This search determines the biaxial strain in the (001) plane that gives CeCu2Ge2 (I4/mmm) a mean nearest-neighbour distance of 2.6046 Å within 0.0010 Å. Each run is a PBE calculation in the unnamed code. Only the following settings can be computed: 0, +0.75, +1.5 and +2.25 %.

A first run at +0.75 % yields 2.6115 Å. The next run uses 0 % and gives 2.6043 Å. It was chosen because the value so far is too high and stretching a crystal usually moves its atoms apart. With 2.6043 Å at 0 %, the target is reached. In total, two runs were needed.